# Reaching a target mean nearest-neighbour distance in Y2Ga3InN6 (P31m) by adjusting the biaxial strain in the (0001) plane

We want to find the biaxial strain in the (0001) plane at which Y2Ga3InN6 (P31m) has a mean nearest-neighbour distance of 2.009 Å, give or take 0.001 Å. To find it, we run PBEsol calculations in VASP. The available settings are limited to -3, -2, -1 and 0 %.

Our first try is at -3 %, which gives 1.994 Å. Our current value is too low, and stretching a crystal usually moves its atoms apart. The search therefore moves to -2 %, which gives 1.999 Å. The last two runs, joined by a straight line, put the target at roughly 0.0 %. At 0 %, the closest setting to that, the result is 2.008 Å. The result falls within the tolerance, so the search is finished after three runs.